Objective: identify which of 10 crystals that contain phosphorus has a minimum direct gap of 0.42 eV, within 0.07 eV. The minimum direct gap is calculated with PBEsol in GPAW 26.7.0, one candidate at a time.

Candidate formation energies from earlier calculations are tabulated below.

| candidate | formation energy (eV/atom) |
|---|---|
| Al5As4P (Cm) | -0.458 |
| In4SbP3 (I-42m) | -0.163 |
| InCuSn2P4 (I-4) | -0.124 |
| AlIn2P3 (Imm2) | -0.337 |
| ZnP2 (Pna2_1) | -0.245 |
| Al4Sb2AsP (P3m1) | -0.251 |
| KInP2S7 (C2) | -0.541 |
| BPO4 (C2) | -2.091 |
| FePI (Pmn2_1) | -0.167 |
| Al4AsP3 (Pm) | -0.538 |

Among crystals that contain phosphorus, formation energy and minimum direct gap mostly move in opposite directions in earlier results: a higher formation energy goes with a smaller minimum direct gap. The search uses this.

First run: BPO4, giving 3.90 eV.

Since the value exceeds the target, AlIn2P3 is chosen next for its higher formation energy of -0.337 eV/atom. Result: 1.30 eV.

To bring the value down, a crystal with a higher formation energy is taken: InCuSn2P4, at -0.124 eV/atom. Its result is 0.18 eV.

A straight line through the last two results places the target at a formation energy of about -0.170 eV/atom. Of the remaining candidates, FePI is nearest, at -0.167 eV/atom, and gives 0.73 eV.

The result is above the target, so the next candidate has a higher formation energy: In4SbP3, at -0.163 eV/atom. It gives 0.21 eV.

After five runs, the search ends with no crystal found. On the evidence and the guiding rule, the required formation energy lies between -0.167 eV/atom and -0.163 eV/atom, and no remaining candidate has a formation energy in that range. The nearest value obtained was that of In4SbP3, 0.21 eV.